Here we have 10 crystals that contain gallium, and we want the one whose band gap is 1.93 eV, give or take 0.10 eV. The band gap of each candidate gets calculated with PBE0@PBE in GPAW 26.7.0, one after the other. Before any of these calculations, the crystal structures had been relaxed with PBEsol, which is another method.

For every candidate, we already know the mean atomic mass, listed here:

```json
[
  {"candidate": "Ga4GeO8 (C2/m)", "mean atomic mass (u)": 36.89},
  {"candidate": "AlGaIn2N4 (I-4)", "mean atomic mass (u)": 47.80},
  {"candidate": "Al2GaIn3P6 (P3m1)", "mean atomic mass (u)": 54.50},
  {"candidate": "Al3GaAs2N2 (P-4m2)", "mean atomic mass (u)": 41.07},
  {"candidate": "GaIn2AsP2 (I-4m2)", "mean atomic mass (u)": 72.71},
  {"candidate": "Al3Ga2InN6 (P3m1)", "mean atomic mass (u)": 34.94},
  {"candidate": "Al2GaP3 (P3m1)", "mean atomic mass (u)": 36.10},
  {"candidate": "GaInS3 (R3c)", "mean atomic mass (u)": 56.14},
  {"candidate": "GaAlAs2 (P-4m2)", "mean atomic mass (u)": 61.64},
  {"candidate": "Zn2AlGa3O8 (R-3m)", "mean atomic mass (u)": 35.35}
]
```

So for crystals that contain gallium, earlier results say the mean atomic mass and the band gap mostly move in opposite directions. A higher mean atomic mass tends to mean a smaller band gap, and we pick on that basis.

First up is Al2GaIn3P6, at 2.32 eV. That is too high, so a crystal with a higher mean atomic mass comes next: GaInS3, with a mean atomic mass of 56.14 u. It gives 1.94 eV. Here we have it: this crystal is the one we wanted.